The question is which strain along [0001] under uniaxial stress gives Al3SbAs2 (P3m1) a minimum direct gap of 0.76 eV, to within 0.01 eV. I answered it with PBE+D3 calculations in PySCF. All structures had been relaxed with PBEsol before these runs. Runs are only available at -1.5, -0.75, 0, +0.75 and +1.5 %.

The first run, at 0 %, gives 0.73 eV. Too low. With one point the direction is unclear, so a second run at +1.5 % gives 0.64 eV.

A linear estimate from the last two runs points to about -0.50 %, so I ran the nearest setting, -0.75 %: 0.77 eV. That is within the tolerance, so the search stops here.